**The hunt through crystals that contain germanium for a given band gap**

The search covers 10 crystals that contain germanium, looking for one with a band gap of 0.8 eV, within 0.1 eV. Each candidate is calculated separately with PBE in ABINIT 10.8.3. Earlier calculations supply one number per candidate, the formation energy:

\begin{tabular}{lrr}
\hline
candidate & structure & formation energy (eV/atom) \\
\hline
V12Si2GeSn & Fm-3 & -0.324 \\
Ti2PdPtSiGe & Pmm2 & -0.768 \\
GeC4 & R3m & 0.806 \\
SiGeSn2O8 & Cmmm & -1.725 \\
CaGe2 & R-3m & -0.485 \\
SiGeO4 & C222\_1 & -2.150 \\
GeSnO4 & Cc & -1.408 \\
Si2GeO6 & C2/c & -2.291 \\
RhGe & CsCl type & -0.276 \\
Ge2SnO6 & C222 & -1.426 \\
\hline
\end{tabular}

Within crystals that contain germanium, earlier results link a higher formation energy to a smaller band gap in most cases. That link steers the choice.

Calculated first, V12Si2GeSn yields a band gap of 0.0 eV.

Since the result is too low, the search turns to Ti2PdPtSiGe, whose formation energy is lower at −0.768 eV/atom. Its result is 0.8 eV.

That matches the target of 0.8 eV within the tolerance, so the search ends with this crystal.